**Sifting through crystals of space group C2/m for a given minimum direct gap**

Which of 12 crystals of space group C2/m has a minimum direct gap of 1.9 eV, within 0.1 eV? Calculations with r2SCAN in the unnamed plane-wave code, one candidate at a time, can find out.

Earlier calculations already give the formation energy of each candidate, as the table shows.

| candidate | formation energy (eV/atom) |
|---|---|
| Sc2Se3 | −1.9248 |
| Sc2S3 | −2.1778 |
| Ca5SeS4 | −2.4443 |
| Pb5SeS4 | −0.6871 |
| Mg6Se5S | −1.4933 |
| Sc2O3 | −3.7912 |
| ZnSnO3 | −1.7259 |
| Sr4AlSbO8 | −2.8556 |
| SrCaZn4P4 | −0.8349 |
| Sc3In2N5 | −1.2539 |
| Ba2LaTaO6 | −3.3768 |
| SiGeSn | 0.0793 |

Previous results offer a hint for crystals of space group C2/m: where the formation energy is higher, the minimum direct gap is mostly smaller.

The first candidate is Pb5SeS4, and its minimum direct gap comes out as 0.7 eV. To bring the value up, a crystal with a lower formation energy is chosen: Mg6Se5S, at −1.4933 eV/atom. It gives 2.7 eV. Going by a straight line through the last two results, the target should sit at a formation energy of about −1.1708 eV/atom. Next comes Sc3In2N5 (−1.2539 eV/atom), giving 1.9 eV. This crystal fits, and the search ends here.